Target: a density of 4.91 g/cm³ for Cs2Pb2Br5Cl (Fmm2), within 0.01 g/cm³. Calculations with PBEsol in Quantum ESPRESSO search over biaxial strain in the (010) plane. Runs can be made at -2.4, -1.6, -0.8 and 0 % and at no other settings.

A first calculation at 0 % yields 4.85 g/cm³. Because stretching a crystal usually lowers its density, a value that is too low points to −1.6 %. That setting gives 4.97 g/cm³. The last two runs, joined by a straight line, point to about −0.80 %. −0.8 % is the closest available and gives 4.91 g/cm³. That is close enough to 4.91 g/cm³, within tolerance, so no further run is made.